### Searching single layers for a wanted electron affinity

The question here is which of 12 single layers reaches an electron affinity of 5.027 eV, give or take 0.050 eV. We calculated the electron affinity one candidate at a time, using rVV10 in VASP. Before these calculations, the crystal structures had been relaxed with PBE+D3(BJ).

Earlier calculations give us the band gap of each candidate, listed in the following table.

| candidate | band gap (eV) |
|---|---|
| Bi3SbTe6 | 0.885 |
| HfBrN | 2.201 |
| HfSe2 | 0.500 |
| MoS2 | 1.798 |
| GeSnSe4 | 0.151 |
| GaInSeS | 1.224 |
| Hf2SeS3 | 0.834 |
| AuI | 1.651 |
| GaInSe2 | 1.626 |
| ZnCd3Se4 | 1.851 |
| Sn3Se2S4 | 0.893 |
| Hf3SeS5 | 0.962 |

Earlier results for single layers show that those with a larger band gap mostly have a smaller electron affinity. We used this to guide which candidate to try. For AuI, our first candidate, we get an electron affinity of 3.270 eV. Since this is too low, the next candidate should have a smaller band gap. We chose GeSnSe4 (0.151 eV) and got 5.647 eV. Drawing a straight line through the two latest results, we expect the target near a band gap of 0.542 eV. The closest remaining candidate is HfSe2 at 0.500 eV, which gives 5.035 eV. Since this is within the tolerance of the target, we can stop here.